The aim is to find, among 11 crystals of space group P-6m2, one with a minimum direct gap of 1.5 eV (tolerance 0.1 eV). Candidates are calculated one by one using r2SCAN+D3(BJ) in the unnamed plane-wave code. Values of mean nearest-neighbour distance from earlier calculations are listed for every candidate below.

| candidate | mean nearest-neighbour distance (Å) |
|---|---|
| AlBPN | 1.8189 |
| LiBiO2 | 2.2691 |
| LaScO3 | 2.2161 |
| InTe | 2.8130 |
| LaYO3 | 2.3332 |
| InS | 2.5205 |
| InSe | 2.6435 |
| W3MoS8 | 2.4032 |
| SiGeO4 | 1.6286 |
| TiSnS4 | 2.5237 |
| LaLuO3 | 2.2934 |

Among crystals of space group P-6m2, a larger mean nearest-neighbour distance has mostly gone with a smaller minimum direct gap in earlier results. The search used this as a guide. Starting with TiSnS4, the calculated minimum direct gap is 0.7 eV. As the result falls short of the target, the next candidate has a smaller mean nearest-neighbour distance. LaLuO3 (2.2934 Å) yields 2.5 eV. Taking the last two results as points on a straight line places the target at a mean nearest-neighbour distance near 2.4213 Å. With 2.4032 Å, W3MoS8 is the nearest remaining candidate. It gives 1.5 eV. The search ends with this crystal, whose result is within the tolerance.